Here I determine the pressure at which LiBSe2 (Cm) reaches a lattice parameter b of 3.20 Å, within 0.01 Å, by calculation with PBEsol in GPAW. For the calculations, I am limited to 0, 5, 10, 15 and 20 GPa.

Starting at 0 GPa, I get 3.33 Å. 5 GPa is the next setting I try, because the value is too high and pressure usually shortens the lattice parameters. It yields 3.25 Å. A linear estimate from the last two runs puts the target at about 8.1 GPa. I use the nearest setting, 10 GPa, and obtain 3.19 Å. This is within the tolerance, so the search ends here after three runs.

The table below lists every run I made, in the order I made them.

| pressure (GPa) | b (Å) |
|---|---|
| 0 | 3.33 |
| 5 | 3.25 |
| 10 | 3.19 |